Among 11 crystals that contain gallium, we look for a formation energy of -0.42 eV/atom. Anything within 0.04 eV/atom will do. The formation energy comes from PBE calculations in ABINIT, done for one candidate after another.

Each candidate's mean atomic mass is known in advance. The table gives it:

| candidate | structure | mean atomic mass (u) |
|---|---|---|
| Y4AlGa3N8 | Pm | 43.99 |
| GaIn5N6 | Cm | 60.66 |
| Ga5InN6 | Cm | 45.62 |
| Ga4Sb2AsP | Pm | 78.54 |
| Al3GaIn4N8 | Cm | 45.13 |
| AlGaBi2 | P4/mmm | 128.67 |
| GaInN2 | Cm | 53.14 |
| Al2GaInO6 | Cm | 33.45 |
| AlGaAg2S4 | Ama2 | 55.09 |
| AlGaIn2P4 | R3m | 56.28 |
| Ga2Cu2Pt | R3m | 92.32 |

For crystals that contain gallium, past results show a trend. When the mean atomic mass is higher, the formation energy is mostly higher as well. We let this guide the search.

We begin with Y4AlGa3N8. Its calculated formation energy is -0.96 eV/atom. Since the value is too low, a crystal with a higher mean atomic mass is chosen next. This is GaIn5N6, with 60.66 u, and it gives 0.04 eV/atom. Draw a straight line through the last two results. It puts the target at a mean atomic mass of about 52.99 u. Of the candidates left, GaInN2 comes nearest, at 53.14 u. It gives -0.14 eV/atom. Fit a straight line to the last two points. The target falls at a mean atomic mass of roughly 41.44 u. We pick Al3GaIn4N8 (45.13 u), the nearest one left. We get -0.44 eV/atom. That is our crystal. In total we made four runs.